Finding the biaxial strain in the (0001) plane at which ZnSe (wurtzite) reaches a chosen volume per atom

This part asks at which biaxial strain in the (0001) plane the volume per atom of ZnSe (wurtzite) comes to 23.177 Å³, with a tolerance of 0.060 Å³. To answer this, calculations were run with PBE in SIESTA 5.4.2. It should be kept in mind that runs are possible only at -2, -1, 0, +1 and +2 %.

A first run is made at -2 %, and it gives 22.902 Å³. The current result is too low. From physics it is known that stretching a crystal usually gives it more volume. Following this, the next run used -1 % and gave 23.205 Å³. The result is within the tolerance, so the search is complete after two runs.